# Matching a required electron affinity within a set of films with (11-20) faces

The task is to find which of 12 films with (11-20) faces has an electron affinity of 3.527 eV, within 0.030 eV. The electron affinity is calculated with r2SCAN+rVV10 in VASP, one candidate at a time. The crystal structures had been relaxed beforehand with another method, PBE. For each candidate, the band gap is already known from previous calculations, and the table below gathers them.

```
candidate            crystal structure                    film  band gap (eV)
MgZnO2(11-20)                     P3m1                   9.9 Å           2.47
Al4InAs2P3(11-20)                  R3m                   8.0 Å           1.60
ZnSnAs2(11-20)                    P3m1                   8.4 Å           0.71
Ga5Sb3As2(11-20)                   R3m                   8.5 Å           0.94
GaAlN2(11-20)                        –  8 Å, Ga at the surface           2.43
Ge3Sn(11-20)                       R3m         8.5 Å, H-capped           0.90
ZnAlInS4(11-20)                    R3m                   9.9 Å           1.69
Bi(11-20)                         R-3m                   6.9 Å           0.31
TiSi3C4(11-20)                    P3m1                   7.8 Å           0.99
Ca3Se2S(11-20)                   P-6m2                  10.2 Å           2.53
GaAlSb2(11-20)                    P3m1                  11.0 Å           1.15
Al5Ga3In2N10(11-20)                  –  8 Å, In at the surface           1.56
```

For films with (11-20) faces, previous results indicate that the band gap and the electron affinity tend to move in opposite directions, those with a larger band gap mostly having a smaller electron affinity. We use this to pick candidates.

1. Starting with Al4InAs2P3(11-20), we find an electron affinity of 4.176 eV.
2. Since the value is too high, the next candidate is GaAlN2(11-20), with a larger band gap of 2.43 eV. Its result is 3.523 eV.

With this, the crystal that matches the target of 3.527 eV has been found.